### Mean nearest-neighbour distance of MgZnO2 (P3m1) as a function of biaxial strain in the (0001) plane

Using PBE in GPAW 26.7.0, I searched for the biaxial strain in the (0001) plane at which MgZnO2 (P3m1) has a mean nearest-neighbour distance of 1.996 Å, within 0.001 Å. The answer has to come from runs at 0, +1.2, +2.4 and +3.6 %, as I cannot run at any other setting.

A first calculation at +2.4 % gives 2.014 Å. The current value is too high. From physics, stretching a crystal usually moves its atoms apart. The next setting is therefore 0 %, and there the value is 1.996 Å. With this result the search is finished, after two runs in total.